Calculations with PET-OMat-S in UPET were made to find at which biaxial strain in the (100) plane the mean nearest-neighbour distance of GdYGe2 (Amm2) would come to 2.846 Å, with a tolerance of 0.001 Å. No settings other than -0.5, 0, +0.5 and +1 % could be used for the runs.

The search began at +1 %, where the value came out at 2.858 Å. The value obtained so far was too high. Since stretching a crystal usually moves its atoms apart, the next run used +0.5 %, which gave 2.855 Å.

The value had moved the right way but not far enough. The next run was made further along, at 0 %, and gave 2.850 Å. A straight line through the two most recent runs met the target at roughly −0.40 %. Since −0.5 % was the nearest available setting, it was taken next. It gave 2.846 Å. Since the value was within the tolerance, the search concluded, having required four runs in all.